## Locating the biaxial strain in the (001) plane at which ZnCd3S4 (P-43m) attains a prescribed mean nearest-neighbour distance

For ZnCd3S4 (P-43m), the aim is to find the biaxial strain in the (001) plane at which the mean nearest-neighbour distance comes to 2.4300 Å within 0.0010 Å. Calculations with Stillinger-Weber, carried out in LAMMPS 22 Jul 2025, settle the matter. The calculations, however, can be carried out only at the settings -1, -0.5, 0, +0.5 and +1 %, and the answer must therefore be sought among these values.

The search opens with a run at 0 %, which gives 2.4393 Å.

It is known that stretching a crystal usually moves its atoms apart. With the current value too high, this fixes the side on which the search must continue, and the run with −0.5 % returned 2.4346 Å.

On a linear estimate based on the last two runs the target lies at roughly −0.99 %. Of the settings available, −1 % comes closest, and there the result is 2.4298 Å.

The value is within the tolerance, so the search stops at this point.